# Adjustment of biaxial strain in the (0001) plane to obtain a given minimum optical phonon frequency in NiAs (NiAs type)

The search described here concerns the biaxial strain in the (0001) plane at which the minimum optical phonon frequency of NiAs (NiAs type) attains 148.6 cm⁻¹, allowing a deviation of 2.0 cm⁻¹. It relies on calculations with PBEsol, run in VASP. Calculations can be performed only at the following settings: -3, -2, -1 and 0 %.

A first calculation is carried out at -1 % and returns 130.8 cm⁻¹.

The value falls short of the target, but one run gives no indication of the direction to take. A second run at 0 % gives 116.3 cm⁻¹.

A straight line fitted to the last two values meets the target at approximately -2.2 %. The run at -2 %, the setting closest to this estimate, returns 141.0 cm⁻¹.

A straight line through the last two runs reaches the target at about -2.6 %. The nearest available setting is -3 %, which gives 148.2 cm⁻¹.

This value lies within the tolerance, and the search concludes.

For reference, the runs are tabulated below in the order of their execution.

```
strain (%)  min. optical phonon at Γ (cm⁻¹)
-1                                    130.8
0                                     116.3
-2                                    141.0
-3                                    148.2
```